Here we search 12 crystals of space group Cmc2_1 for one whose effective hole mass comes to 0.56 mₑ within 0.06 mₑ. Calculations with PBEsol in the unnamed code are run for one candidate at a time. We begin with what earlier calculations tell us: the band gap of every candidate, shown in the table below.

```
candidate,band gap (eV)
Al2GaN3,3.29
Si2N2O,4.94
ZnCd2Te3,0.84
K2SeS2,0.97
Sr2ZnAsP,0.53
LuTaO4,3.54
Ge2As2O,0.49
Ga2BP3,1.04
Mg2CdSeS2,2.28
MgZn2Se2S,1.96
Ge2N2O,2.76
Zn2GaNO2,1.09
```

For crystals of space group Cmc2_1, earlier results show that the band gap and the effective hole mass mostly rise together, so that a larger band gap goes with a larger effective hole mass. We used this trend to pick the next candidate.

1. The calculation for Sr2ZnAsP, the first candidate, gives 0.28 mₑ.
2. That lies below the target, so we move to Zn2GaNO2, which has a larger band gap of 1.09 eV. The calculation gives 0.56 mₑ.

With this result the crystal meets the requirement, and the search stops.